**Finding the share of Y replaced by Sc that gives YCu (CsCl type) a chosen density of states near the Fermi level**

This section looks for the share of Y replaced by Sc at which YCu (CsCl type) has a density of states near the Fermi level of 0.72 states/eV per atom. A deviation of 0.01 states/eV per atom is allowed. The calculations use WC in FLEUR. The atomic positions and cells were relaxed with PBE beforehand. We were limited to runs at 0, 25, 50, 75 and 100 %.

A first run is made at 100 %. It gives 0.83 states/eV per atom. A value above the target at the end of the range leaves only one direction open. The run with 75 % comes next and gives 0.81 states/eV per atom. The result is closer to the target, but not close enough. I continued in the same direction to 50 %. There the result is 0.79 states/eV per atom. The value moved toward the target, but it did not reach it. So I went further, to 0 %. The result is 0.72 states/eV per atom. This result is within the tolerance of the target. The search ends here.